Zr2Hf3O10 (R-3m): finding the pressure that gives the wanted lattice parameter a

Here we look for a pressure that brings the lattice parameter a of Zr2Hf3O10 (R-3m) to 3.5437 Å. The tolerance is 0.0030 Å. The runs use PBEsol in VASP. The calculations can be done at 0, 4, 8, 12 and 16 GPa. No other settings are available.

At 0 GPa, the first run gives 3.5631 Å.

With the value too high, we look to what we know: pressure usually shortens the lattice parameters. This points to 4 GPa, which gives 3.5458 Å. Target met: 4 GPa gives 3.5458 Å. In total we made two runs.